**Target shear modulus within crystals with the cubic perovskite structure: candidate search**

Sought is the crystal among 9 crystals with the cubic perovskite structure with a shear modulus of 29.37 GPa, within 4.00 GPa. The shear modulus is calculated one candidate at a time with PBE in VASP. Earlier calculations give the following values of mean nearest-neighbour distance for the candidates.

```
candidate  mean nearest-neighbour distance (Å)
NaZnH3                                    2.00
KMnF3                                     2.30
YFeO3                                     2.04
LaAlO3                                    2.06
YAlO3                                     2.01
AlSbO3                                    2.03
KCdF3                                     2.42
ScAlO3                                    1.97
CsHgCl3                                   2.92
```

In choosing among the candidates, use is made of the observation that, for crystals with the cubic perovskite structure, a larger mean nearest-neighbour distance mostly goes with a lower shear modulus.

The search starts with LaAlO3, for which 129.34 GPa is obtained.

Since the value is too high, KCdF3 is calculated next for its larger mean nearest-neighbour distance of 2.42 Å. The result is 20.85 GPa.

A straight line through the last two points meets the target at a mean nearest-neighbour distance of about 2.39 Å. The nearest remaining crystal is KMnF3 (2.30 Å), which gives 26.86 GPa.

With three runs made in total, this crystal is identified as the one sought.